Pressure as a control on the mean nearest-neighbour distance of LuAuSn (P6_3mc)

Calculations with PBEsol in VASP are used to determine the pressure at which LuAuSn (P6_3mc) has a mean nearest-neighbour distance of 2.7708 Å, to within 0.0020 Å. It should be kept in mind that the calculations were restricted to 0, 1.5, 3, 4.5 and 6 GPa.

We begin at 0 GPa, where the calculation yields 2.8079 Å. The current value is too high, and the physics offers a clear guide here: pressure usually brings the atoms closer together. Following this, the search turns to 3 GPa, where the value is 2.7846 Å.

A straight line through the last two runs reaches the target at about 4.8 GPa. The nearest available setting is 4.5 GPa, which gives 2.7742 Å. The last step went in the right direction but not far enough, so the next run goes further, to 6 GPa. It gives 2.7647 Å. No available setting meets the target of 2.7708 Å within the tolerance. The results for the neighbouring settings 4.5 GPa and 6 GPa bracket it, but both miss. Of the two, 4.5 GPa comes closest, giving 2.7742 Å, and linear interpolation places the target at roughly 5.0 GPa.